The search concerns YAl2N3 (Cmc2_1): which strain along [010] under uniaxial stress gives an effective hole mass of 1.246 mₑ, within 0.006 mₑ? It is carried out with PBEsol in VASP. Runs are restricted to the settings -2, -1, 0, +1 and +2 %.

A first run at -1 % gives 1.229 mₑ.
Too low. Since one run does not show which way to go, 0 % is tried next and gives 1.261 mₑ.
The search ends without a match. Between -1 % and 0 %, which are adjacent settings, the target of 1.246 mₑ is crossed, but neither result is within the tolerance. Closest: 0 %, giving 1.261 mₑ. By linear interpolation, the target would be reached at about -0.5 %.